For MgZn3O4 (P3m1), the biaxial strain in the (0001) plane was sought at which the volume per atom equalled 11.66 Å³ to within 0.01 Å³. The volume per atom was calculated with rigid-ion Morse using LAMMPS. No settings other than -1, -0.5, 0, +0.5 and +1 % could be used for the runs.

At 0 %, the initial calculation yielded 11.73 Å³. The current value was too high, and because stretching a crystal usually gives it more volume, the search turned to the side this implied. At -0.5 % the result was 11.70 Å³. Drawing a straight line through the two most recent results gave an estimate of about -1.17 %. At -1 %, the nearest setting available, the value was 11.66 Å³. As this was within the tolerance, the search stopped at that point.